Task: determine the biaxial strain in the (0001) plane for which the strain normal to the plane of SiC2 (P-3m1) equals -0.137 % to within 0.020 %, using r2SCAN calculations in VASP 6.6.1. Restrict the search to -1, -0.5, +0.5 and +1 %, since these are the only settings at which runs can be carried out.

Run 1 at +0.5 %: -0.099 %. The value so far is too high. Since a crystal that is stretched in a plane usually gets thinner across it, the next setting to try is +1 %, which gives -0.197 %. Neither +0.5 % nor +1 % gives a result within the tolerance, although the target of -0.137 % lies between them and no setting exists in between. The closest result is that of +0.5 %, namely -0.099 %. A straight line through the two results meets the target at about +0.69 %.